Volume per atom of CaBr2 (Pnnm) as a function of strain along [010] under uniaxial stress

At which strain along [010] under uniaxial stress does CaBr2 (Pnnm) reach a volume per atom of 32.00 Å³, within 0.01 Å³? Runs with PBEsol in VASP 6.6.1 answer this. We can compute at -1, -0.5, 0, +0.5 and +1 %, and at no setting in between.

The first calculation, at 0 %, returns 31.95 Å³.

Current result: too low. Because stretching a crystal usually gives it more volume, +0.5 % is the setting to try next. The run gives 31.97 Å³.

The last two runs put the target at about +1.25 % on a straight line. The closest setting, +1 %, gives 32.00 Å³.

At +1 % the result, 32.00 Å³, meets the target of 32.00 Å³.